## Selecting a crystal by band gap from crystals of three elements

I searched 10 crystals of three elements for a band gap of 6.067 eV within 0.200 eV. The band gap of each candidate was computed individually with DD-RSH-CAM in VASP 6.6.1. The crystal structures were relaxed beforehand with a different method, r2SCAN+D3(BJ). The mean atomic mass of each candidate is already known and is listed below.

<table>
<tr><th>candidate</th><th>mean atomic mass (u)</th></tr>
<tr><td>ZnH6C2 (P2_1/c)</td><td>10.61</td></tr>
<tr><td>PTeI (P3m1)</td><td>95.16</td></tr>
<tr><td>SbTeI (P3m1)</td><td>125.42</td></tr>
<tr><td>In2SeS (R3m)</td><td>85.17</td></tr>
<tr><td>BiTeI (P3m1)</td><td>154.49</td></tr>
<tr><td>Bi2Te2Se (R-3m)</td><td>150.43</td></tr>
<tr><td>AsTeI (P3m1)</td><td>109.81</td></tr>
<tr><td>Pt3SnS8 (P-3m1)</td><td>80.04</td></tr>
<tr><td>Al2SeS (R3m)</td><td>41.25</td></tr>
<tr><td>Ga3InS4 (Cm)</td><td>56.53</td></tr>
</table>

In earlier results for crystals of three elements, those with a higher mean atomic mass mostly had a smaller band gap. I relied on this when choosing the next candidate.

A first calculation for SbTeI gave 1.226 eV. To bring the value up, I chose ZnH6C2, whose mean atomic mass is lower at 10.61 u. Its result was 7.132 eV. From the last two results, a linear estimate pointed to a mean atomic mass of about 31.31 u. Among the remaining candidates, Al2SeS was closest, with 41.25 u, and its result was 2.338 eV. The results and the search rule place the wanted crystal at a mean atomic mass between 10.61 u and 41.25 u. Because no untried candidate lies in that range, the search ends here after three runs. Of the crystals computed, ZnH6C2 came nearest, at 7.132 eV.